# Screening of crystals that contain sulfur by minimum direct gap

The question addressed was which of 12 crystals that contain sulfur would have a minimum direct gap of 0.8 eV with a tolerance of 0.1 eV. Calculations with PBEsol in Quantum ESPRESSO were performed on one candidate at a time. Values of the formation energy for each candidate were available from earlier calculations and are listed in the following table.

| candidate | structure | formation energy (eV/atom) |
|---|---|---|
| MgCdS2 | R3m | -1.02 |
| RbLiS2 | P3m1 | -0.76 |
| SnS2 | Fd-3m | -0.44 |
| Na2LiCuS2 | P-6m2 | -0.91 |
| Zn6Cd2Se3S5 | P3m1 | -0.70 |
| Li2Nb2S3O3 | R3 | -1.67 |
| Zn7Se6S | Imm2 | -0.68 |
| Na2S | Pnma | -1.04 |
| BaS | zinc blende | -1.86 |
| Mg2Zn5Te6S | R3m | -0.52 |
| Bi2SO2 | I4/mmm | -1.01 |
| Zn7Se2S5 | I-4m2 | -0.77 |

The choice of candidates was guided by earlier results for crystals that contain sulfur, in which the minimum direct gap was mostly smaller where the formation energy was higher.

For Bi2SO2, the first candidate, the calculated minimum direct gap was 1.6 eV.

To lower the result, a candidate with a higher formation energy was selected, namely Mg2Zn5Te6S (-0.52 eV/atom). It gave 0.7 eV.

This crystal satisfied the requirement of 0.8 eV, and the search closed after two runs.